Sought here is the biaxial strain in the (100) plane that gives TiNbGe2 (Amm2) a density of states at the Fermi level of 0.438 states/eV per atom within 0.007 states/eV per atom. The values come from PBE in the unnamed code. Sampling is restricted to -0.75, 0, +0.75 and +1.5 %, with nothing in between.

At 0 %, the first run gives 0.469 states/eV per atom. With the value above target and no direction yet known, a run at +0.75 % follows and yields 0.519 states/eV per atom. Following a straight line through the last two runs leads to about -0.46 %. At -0.75 %, nearest to that, the result is 0.439 states/eV per atom. This falls within the tolerance, so the search for 0.438 states/eV per atom ends with three runs.